The target for Al3As2P (Imm2) is a lattice parameter c of 5.52 Å, within 0.01 Å. The setting to find is the pressure, and PBE calculations in VASP are used for it. The available settings are 0, 1.5, 3 and 6 GPa, and no others.

We start at 0 GPa and get 5.65 Å.

The value so far is too high. Since pressure usually shortens the lattice parameters, the next setting to try is 3 GPa. It gives 5.58 Å.

The linear estimate from the last two runs is about 5.6 GPa. The closest available setting is 6 GPa, and it gives 5.52 Å.

That is within the tolerance, so the search stops here.